Question: which of these 8 crystals that contain silicon reaches a maximum zone-centre phonon frequency without LO shift of 342 cm⁻¹, within 20 cm⁻¹? We answer it with GFN1-xTB in tblite, one candidate per run. The table below shows the mean nearest-neighbour distance for each candidate. These values come from earlier calculations.

| candidate | mean nearest-neighbour distance (Å) |
|---|---|
| Si3Ge (P2/m) | 2.43 |
| SiGe2 (fluorite) | 2.68 |
| TaSi3Ge4 (P-4m2) | 2.43 |
| ZrSi3Ge3C (P3m1) | 2.27 |
| CoSi (P2_13) | 2.38 |
| Si3Ge13 (P3m1) | 2.49 |
| Si6Ge7Sn (R3) | 2.47 |
| Si3Ge2PbC2 (Pm) | 2.07 |

This rule holds for crystals that contain silicon in earlier results: if the mean nearest-neighbour distance is larger, the maximum zone-centre phonon frequency without LO shift is mostly lower. It guides the search.

The search begins with Si3Ge2PbC2, which gives 761 cm⁻¹.

Too high. We move to a larger mean nearest-neighbour distance and choose CoSi, whose mean nearest-neighbour distance is 2.38 Å. The result is 410 cm⁻¹.

The result is too high, so we go to a larger mean nearest-neighbour distance. The next candidate is TaSi3Ge4 (mean nearest-neighbour distance 2.43 Å). We get 346 cm⁻¹.

So this crystal is the one we wanted. We stop.